The aim is to find, among 9 crystals of space group P-4m2, one with a maximum atomic spin moment of 0.78 μB, within a tolerance of 0.10 μB. The calculations use PBE in Quantum ESPRESSO and are done one candidate at a time. Earlier calculations provide the mean nearest-neighbour distance for all candidates. They are collected here.

```json
[
  {"candidate": "VCo2MoSi2", "mean nearest-neighbour distance (Å)": 2.370},
  {"candidate": "Fe2Co3Ni3", "mean nearest-neighbour distance (Å)": 2.488},
  {"candidate": "Fe2Co3Pt3", "mean nearest-neighbour distance (Å)": 2.606},
  {"candidate": "Fe2Co3Pd3", "mean nearest-neighbour distance (Å)": 2.583},
  {"candidate": "Ti3VO8", "mean nearest-neighbour distance (Å)": 1.933},
  {"candidate": "Nb3Ga2Fe3C2", "mean nearest-neighbour distance (Å)": 2.168},
  {"candidate": "Fe2Co3Cu3", "mean nearest-neighbour distance (Å)": 2.504},
  {"candidate": "VSiC2", "mean nearest-neighbour distance (Å)": 1.923},
  {"candidate": "TiFeNi3Pt3", "mean nearest-neighbour distance (Å)": 2.615}
]
```

We rely on a trend seen in earlier results for crystals of space group P-4m2. Those with a larger mean nearest-neighbour distance mostly have a larger maximum atomic spin moment.

1. The first candidate is Nb3Ga2Fe3C2, whose maximum atomic spin moment comes out at 2.04 μB.
2. The value is too high, which points to a smaller mean nearest-neighbour distance. The next choice, VSiC2 at 1.923 Å, yields 0.49 μB.
3. The last two results, joined by a straight line, suggest a mean nearest-neighbour distance of about 1.969 Å. Among those left, Ti3VO8 (1.933 Å) is closest. The result is 0.80 μB.

The search therefore ends with this crystal.